To answer at which pressure the lattice parameter c of SiC (P6_3mc) reaches 10.047 Å within 0.010 Å, runs with PBE in VASP are carried out. Only the settings 0, 5, 10 and 15 GPa were available for the runs.

Starting at 0 GPa, the calculation gives 10.129 Å.

It is known that pressure usually shortens the lattice parameters. With the present value too high, the next run therefore uses 5 GPa, which yields 10.052 Å. With this value inside the tolerance, the search is complete after two runs.